This search determines which of 14 crystals that contain gallium reaches a bulk modulus of 85.33 GPa within 5.00 GPa. The bulk modulus is obtained with MACE-MPA-0 in MACE, for one candidate per run.

The volume per atom of each candidate, known from earlier calculations, is listed below.

```
candidate       structure  volume per atom (Å³)
Al2GaIn3Sb4As2         C2                 24.52
Al6GaBiAs6            R3m                 24.53
ScGa11Ge6O30           P1                 11.57
GaInTeSe               C2                 31.20
Ga6P5N               P31m                 19.08
GdGaGe              P-6m2                 21.20
GaInP2             P4/mmm                 19.12
YScGa2O6               R3                 11.66
Ga3In3As4P2          C222                 25.69
Zn2Al2GaInO8           Pm                 11.06
Cr3GaN              Pm-3m                 11.18
Li2Ga2SiGe3O12         P1                 11.32
AlGaAg2Se4            I-4                 25.60
Ga6Sb3AsP2           P31m                 25.88
```

Selection rule, valid for crystals that contain gallium: a larger volume per atom mostly indicates a lower bulk modulus, according to earlier results.

Starting with GdGaGe, the calculation yields a bulk modulus of 76.37 GPa.

Since the value falls short of the target, the search moves to a smaller volume per atom. GaInP2, at 19.12 Å³, gives 85.02 GPa.

This is the crystal that was looked for. No further candidates are examined.